**Biaxial strain in its plane required for a target band gap in Ga2SeS (single layer)**

This memo describes a search for the biaxial strain in its plane at which Ga2SeS (single layer) has a band gap of 1.88 eV, within 0.02 eV. Each run is a calculation with PBE in VASP. Calculations can be run only at the following settings: -1, -0.5, 0, +0.5 and +1 %.

Starting at −1 %, the calculation gives 2.25 eV. The starting setting sat at the edge of what is available, and the value it produced is too high. That leaves only settings on one side. Running 0 % next gives 2.03 eV.

A straight line through the last two runs reaches the target at about +0.68 %. The nearest available setting is +0.5 %, which gives 1.92 eV. Going the same way, further than before, the run at +1 % gives 1.81 eV. The target of 1.88 eV falls between the results of neighbouring settings +0.5 % and +1 %. Neither of these is within the tolerance, and there is no setting in between, so the search stops here. The closer of the two is +0.5 %, with 1.92 eV. On a straight line between the two results, 1.88 eV would be reached at about +0.68 %.